**Searching among crystals of space group R-3m for a given minimum direct gap**

The search concerns 16 crystals of space group R-3m, and the goal is a minimum direct gap of 5.2 eV, within 0.2 eV. With HSE06@PBE in GPAW, the candidates are calculated one at a time. Before these calculations, all structures were relaxed with PBE.

The following table gives the mean atomic mass, known already, for all candidates.

```
candidate	mean atomic mass (u)
Hf5SiN8	73.76
NaBiF4	51.33
MgZnSe2	61.91
KBiTe2	125.82
Hf5GeN8	76.94
RbBiS2	89.64
Hf5SnN8	80.23
SrPbF4	61.80
K2CdSe2O6	40.41
Cs4NbGaBr12	91.84
ZrCdN2	57.91
Ca2SbF	55.23
Sr2BrN	67.29
SrCN2	31.91
Rb4PdPtF12	48.41
LiBiTe2	117.78
```

Earlier results for crystals of space group R-3m show that those with a higher mean atomic mass mostly have a smaller minimum direct gap. This trend guides the choice of candidates.

1. A first calculation, for Ca2SbF, yields a minimum direct gap of 1.4 eV.
2. With the last value too low, SrCN2 is taken next, as its mean atomic mass (31.91 u) is lower. The calculation yields 5.3 eV.

Since this falls within the tolerance, the search is complete and this crystal is the answer.